# Identifying, among films that contain gallium, a crystal with a specified ionisation energy

Which of 13 films that contain gallium has an ionisation energy of 7.28 eV, to within 0.10 eV? To answer this, the ionisation energy is calculated with PBE0@PBE in GPAW for one candidate at a time. The geometries were not optimised in this step, having previously been relaxed with PBEsol.

Earlier calculations provide the band gap for every candidate, as given in the following table.

```json
[
  {"candidate": "GaPO4(100)", "crystal structure": "I-4", "film": "7.4 Å", "band gap (eV)": 5.86},
  {"candidate": "Ga5In3As2N10(11-20)", "crystal structure": "–", "film": "8 Å, As at the surface", "band gap (eV)": 2.75},
  {"candidate": "Ga3As2P(11-20)", "crystal structure": "P3m1", "film": "5.9 Å", "band gap (eV)": 1.53},
  {"candidate": "Ga3AsP2(10-10)", "crystal structure": "–", "film": "10 Å, As at the surface", "band gap (eV)": 2.31},
  {"candidate": "Ga5In2N7(110)", "crystal structure": "–", "film": "11 Å, In at the surface", "band gap (eV)": 1.92},
  {"candidate": "LiGaS2(100)", "crystal structure": "Pna2_1", "film": "9.8 Å", "band gap (eV)": 4.38},
  {"candidate": "CsGaSe3(010)", "crystal structure": "P2_1/c", "film": "19.2 Å", "band gap (eV)": 3.52},
  {"candidate": "Al2GaP2N(100)", "crystal structure": "Imm2", "film": "7.2 Å", "band gap (eV)": 2.24},
  {"candidate": "GaAlN2(11-20)", "crystal structure": "R3m", "film": "7.8 Å", "band gap (eV)": 3.91},
  {"candidate": "Ga5SbAs2P2(010)", "crystal structure": "Cm", "film": "6.0 Å", "band gap (eV)": 1.47},
  {"candidate": "GaInS3(11-20)", "crystal structure": "R3c", "film": "12.7 Å", "band gap (eV)": 3.16},
  {"candidate": "Ga2Se3(010)", "crystal structure": "Cc", "film": "5.8 Å", "band gap (eV)": 2.99},
  {"candidate": "AlGaO3(0001)", "crystal structure": "R-3", "film": "8.8 Å", "band gap (eV)": 6.28}
]
```

Among films that contain gallium, a larger band gap has in earlier results mostly gone together with a higher ionisation energy. The search draws on this tendency. For Ga2Se3(010), the first candidate, the calculation yields 6.51 eV. The result lies below the target. A candidate with a larger band gap is therefore selected, namely GaAlN2(11-20), at 3.91 eV, and its calculation yields 6.93 eV. The last two results, joined by a straight line, point to a band gap of about 4.68 eV. This is best matched among the remaining candidates by LiGaS2(100) (4.38 eV), for which the value is 7.22 eV. Accordingly, this is the crystal that was looked for, and no further candidates need be examined.